The task is to find a crystal among 12 crystals that contain hafnium whose density of states near the Fermi level is 0.63 states/eV per atom. A deviation of 0.02 states/eV per atom is allowed. We calculate one candidate after another with PBEsol in VASP.

We start from known values. The table shows the volume per atom of each candidate, taken from earlier calculations.

```
candidate   structure  volume per atom (Å³)
HfRu2W           Pmmm                  15.6
HfNi2Si2       I4/mmm                  13.2
HfAlC2          P-6m2                  13.1
HfSi3SnC3          Cm                  13.7
Zr2HfAlN4        Pmm2                  11.0
Zr2HfPdSi4         Pm                  16.6
Zr2HfVN4         Pmm2                  11.0
Hf3TiB4          Cmmm                  13.2
Sc2ZrHf5N2       Amm2                  18.0
HfNb3N4          Pmm2                  10.6
Hf4Sn2CN        P-3m1                  16.6
ZrHf2PC           R3m                  16.8
```

Among crystals that contain hafnium, a larger volume per atom mostly goes with a higher density of states near the Fermi level. This is known from earlier results. It guides the choice of candidates.

We start with HfSi3SnC3. The result is 0.26 states/eV per atom. Too low. We move to a larger volume per atom and choose Sc2ZrHf5N2 (18.0 Å³). The result is 0.62 states/eV per atom. This is the crystal we were looking for. The search stops here.